The question was which of 13 crystals of four elements came to a band gap of 1.86 eV, within 0.20 eV. Candidates were calculated one after the other with mBJ in VASP. The calculations started from structures already relaxed with r2SCAN.

Before the runs, the mean atomic mass of all candidates was available, as follows.

| candidate | mean atomic mass (u) |
|---|---|
| MgSc2HfO6 (P-3m1) | 39 |
| Al3CuAs2S2 (P-4m2) | 45 |
| Cd2SiGeO6 (P2_1/c) | 42 |
| Sr2ScNbO6 (P4/mmm) | 41 |
| YScB4N6 (Cm) | 22 |
| Ca2ZrTiO6 (P4/mmm) | 32 |
| ZnAu2SnS4 (I-42m) | 88 |
| In8Sb3As2P3 (Pm) | 95 |
| Al4Ga2AsP5 (Cm) | 40 |
| Cd4Hg2SeS5 (P3m1) | 91 |
| BaSrTi2O6 (P4/mmm) | 42 |
| LiGeBO4 (I-4) | 22 |
| Sc3AlGaN5 (Cmcm) | 30 |

Previous results for crystals of four elements had shown that the band gap was mostly smaller where the mean atomic mass was higher. This was used to pick candidates. Run 1 was on Ca2ZrTiO6. The band gap came to 3.41 eV. The last result was above the target. Next was Al3CuAs2S2, chosen for its higher mean atomic mass of 45 u, and it gave 1.77 eV. The value fell within the tolerance, so the search ended with this crystal.